## Locating a crystal of specified minimum direct gap among sheets that contain tin

Candidates are drawn from 11 sheets that contain tin, and for each in turn the minimum direct gap is calculated with rev-vdW-DF2 in VASP 6.6.1. The aim is a value of 0.457 eV, within 0.060 eV.

The mean nearest-neighbour distance of each candidate is known from earlier calculations and is listed below.

```
candidate            form  mean nearest-neighbour distance (Å)
HfSn2S6          2 layers                               2.5682
PtSnP2Se6    single layer                               2.3008
Pt2SnS6      single layer                               2.4154
BaSnPCl      single layer                               2.9018
HfSn2SeS5        2 layers                               2.5744
ZrSn2S6      single layer                               2.5736
GeSnSb4Te8       2 layers                               3.0226
MgSnO2       single layer                               2.0661
V2Sn3O8          3 layers                               1.8358
ZnSnS2       single layer                               2.4387
SnSb2Te2Se2  single layer                               2.9417
```

Within sheets that contain tin, earlier work shows that a smaller minimum direct gap is mostly found together with a larger mean nearest-neighbour distance, and candidates are chosen accordingly. The first calculation, for Pt2SnS6, yields 1.795 eV. With the result above the target, GeSnSb4Te8 follows, having a mean nearest-neighbour distance of 3.0226 Å, which is larger. Its result is 0.357 eV. A straight line through the last two results puts the target at a mean nearest-neighbour distance of about 2.9804 Å. Of the candidates left, SnSb2Te2Se2 comes nearest (2.9417 Å), and it gives 0.482 eV. With the target of 0.457 eV met within the tolerance, the search ends here, after three runs, with this crystal.